### Dependence of the volume per atom of SrO (rock salt) on biaxial strain in the (001) plane

The question addressed is at which biaxial strain in the (001) plane the volume per atom of SrO (rock salt) comes to 16.567 Å³, within 0.030 Å³. It is answered with LDA calculations in VASP. Calculations can be carried out at 0, +0.75, +1.5 and +2.25 % and at no other settings.

A value of 16.378 Å³ results from the initial run at 0 %. Because stretching a crystal usually gives it more volume, and the value so far is too low, the search was moved to +1.5 %. A value of 16.755 Å³ was found. By linear estimate, the target should be reached at about +0.75 %. The next run is therefore made at +0.75 %, which gives 16.566 Å³. This lies within the tolerance of the target, and the search is stopped here.